**A target surface energy and where to find it among films that contain chromium**

The task is to find, among 9 films that contain chromium, one with a surface energy of 1.2 J/m² (within 0.1 J/m²). Candidates are calculated one by one using SevenNet-l3i5 in SevenNet 0.13.0.

Earlier calculations give the mean nearest-neighbour distance for each candidate:

```
candidate,crystal structure,film,mean nearest-neighbour distance (Å)
Cr2C(10-10),P-3m1,4.9 Å,1.95
Nb2Cr2CN(110),P4mm,6.4 Å,2.02
NbCrC(100),P4/nmm,7.7 Å,2.04
CrMo3C2N2(11-20),P-6m2,7.1 Å,2.04
Cr3B2(101),P4/mbm,5.1 Å,1.96
CrSb(11-20),NiAs type,6.0 Å,2.66
CrB4(110),Immm,7.3 Å,1.77
CrW2MoN4(010),Cm,7.1 Å,2.03
Cr2In(110),I4/mmm,6.4 Å,2.48
```

We can use a trend seen before in films that contain chromium: a larger mean nearest-neighbour distance mostly comes with a lower surface energy. It points to the next candidate.

Candidate one is Nb2Cr2CN(110), which gives 2.0 J/m².

That is above the target. A crystal with a larger mean nearest-neighbour distance should help, so NbCrC(100) (2.04 Å) is next, giving 2.9 J/m².

With NbCrC(100) the result moved further from the target, so the mean nearest-neighbour distance is only a rough guide. We continue. Since the result is too high, we turn to Cr2In(110), which has a larger mean nearest-neighbour distance (2.48 Å). It gives 1.6 J/m².

The linear estimate is a mean nearest-neighbour distance of about 2.62 Å. CrSb(11-20), whose mean nearest-neighbour distance is 2.66 Å, comes nearest and gives 1.1 J/m².

This crystal meets the target, and we stop.